Which of 11 crystals of four elements has an elastic constant C13 of 70.49 GPa, within 6.00 GPa? The elastic constant C13 is computed one candidate at a time with MACE-MPA-0 in MACE.

Earlier calculations give the volume per atom of each candidate:

| candidate | structure | volume per atom (Å³) |
|---|---|---|
| ZrHfSnO6 | P3m1 | 11.16 |
| CaZrSO2 | P4/mmm | 17.71 |
| LaTiSeO2 | P4/mmm | 16.10 |
| CoNiPt2Si2 | R3m | 14.00 |
| Sc4Cu3AgO8 | R-3m | 13.41 |
| Ba2ZrSnS6 | P4/mmm | 25.85 |
| ZrTiVN3 | P3m1 | 10.12 |
| Ba2TaSbO6 | P4/mmm | 15.63 |
| AlGaAg2O4 | P-3m1 | 12.02 |
| HfTiVN3 | P3m1 | 10.00 |
| TiTaNbCo9 | P4mm | 12.02 |

Earlier results for crystals of four elements show that a larger volume per atom mostly goes with a lower elastic constant C13, which guides the choice here. Starting with CoNiPt2Si2: 154.07 GPa. Above the target. A larger volume per atom is tried with CaZrSO2 (17.71 Å³), which gives 33.55 GPa. By a linear estimate the target needs a volume per atom of about 16.57 Å³. I ran LaTiSeO2 (16.10 Å³), the nearest remaining, and got 48.53 GPa. As the value fell short of the target, Ba2TaSbO6, whose volume per atom is smaller at 15.63 Å³, was calculated next and gave 67.96 GPa. That is the one, so no further candidates need to be checked.